**Adjusting the density of K2SnBiAsS6 (P3) by biaxial strain in the (0001) plane**

Using r2SCAN in VASP 6.6.1, we look for the biaxial strain in the (0001) plane at which K2SnBiAsS6 (P3) reaches a density of 3.57 g/cm³, allowing a deviation of 0.01 g/cm³. We cannot choose the setting freely, because runs are possible only at 0, +1, +2 and +3 %.

At +2 %, the starting point, the result is 3.63 g/cm³. Our current result is too high. We know from physics that stretching a crystal usually lowers its density. This points to +3 % as the next setting, and the calculation gives 3.58 g/cm³. This result is close enough to the target of 3.57 g/cm³, and the search stops after two runs.